The task: find among 15 crystals of space group P4/mmm one whose density is 3.63 g/cm³, within 0.50 g/cm³. I worked through the candidates one at a time with PBEsol in VASP.

For every candidate, the mean atomic mass is already known:

```
candidate   mean atomic mass (u)
TiNbC2                        41
SrMn3O4                       40
Co4NiRu5                      80
VIr                          122
Nb2SnPb3O9                    71
MgTaPt2                      149
Lu2Ga8Co                      88
Sr2TiSnO6                     44
Cs4LiFeBr8                    88
SnPbF4                        67
CdPbSe2                      119
BaSrLi2H6                     24
TaMo2                        124
LaNbPb2O6                     74
LaSnB12                       28
```

To pick the next candidate, I leaned on a pattern seen in earlier results for crystals of space group P4/mmm: where the mean atomic mass is higher, the density is mostly higher as well. The first candidate is SrMn3O4, and its density comes out as 5.07 g/cm³. The result is above the target, so I picked BaSrLi2H6, whose mean atomic mass is lower at 24 u. It gives 3.54 g/cm³. That meets the target of 3.63 g/cm³, so this crystal is the one.